This memo records a search for the biaxial strain in the (100) plane at which ZrSi3O8 (Fmm2) has a volume per atom of 20.302 Å³, within 0.050 Å³, using PBEsol in VASP. Calculations can be carried out for -1.5, 0, +1.5 and +3 % only, and at no other setting.

Starting at 0 %, the calculation gives 20.626 Å³. Value so far: too high. Known behaviour: stretching a crystal usually gives it more volume. Next setting: -1.5 %, result 20.325 Å³. The result meets the target of 20.302 Å³ within tolerance. The search ends after two runs.